Among 11 crystals that contain silicon, a crystal is sought whose density is 2.447 g/cm³ ± 0.300 g/cm³. Candidates are calculated one by one with PBEsol in GPAW 26.7.0. The following table gives the known mean atomic mass of all candidates.

\begin{tabular}{lr}
\hline
candidate & mean atomic mass (u) \\
\hline
ZrSi3O8 (C2) & 25.29 \\
HfSi (Pnma) & 103.29 \\
CoSi (P6/mmm) & 43.51 \\
HfTa2Si6 (C222) & 78.77 \\
NbSiGeC (P3m1) & 51.41 \\
W2SiGe3 (Cm) & 102.28 \\
ZnCdSiGeO6 (Pc) & 37.45 \\
Mo2SiGe3 (Pm) & 72.98 \\
W3Si5Ge (Fmm2) & 84.95 \\
Re2SiGe (P2\_1) & 118.28 \\
Si2SnCO8 (P-4m2) & 26.24 \\
\hline
\end{tabular}

For crystals that contain silicon, earlier results indicate that the density is mostly higher where the mean atomic mass is higher. The search uses this as a guide.

Starting with Mo2SiGe3, the calculated density is 8.025 g/cm³. Since the value lies above the target, ZrSi3O8 is chosen for its lower mean atomic mass of 25.29 u. It yields 2.354 g/cm³. The tolerance is met, and this crystal is the one looked for. The search took two runs.